Question: at which pressure does the Drude plasma energy of ZrN (rock salt) reach 9.04 eV, within 0.01 eV? The answer is obtained from PBEsol calculations in Quantum ESPRESSO 7.5. Calculations are available only at 0, 2.5, 5 and 7.5 GPa.

An initial calculation at 0 GPa gives 8.92 eV. Run 1 was placed at a boundary setting and returned a value below the target. All remaining candidates lie on one side of it. The next run, at 2.5 GPa, returned 8.98 eV. A straight line through the last two results puts the target near 5.0 GPa. At 5 GPa, the nearest setting available, the value is 9.04 eV. The deviation from the target 9.04 eV is within the tolerance, so the search stops here.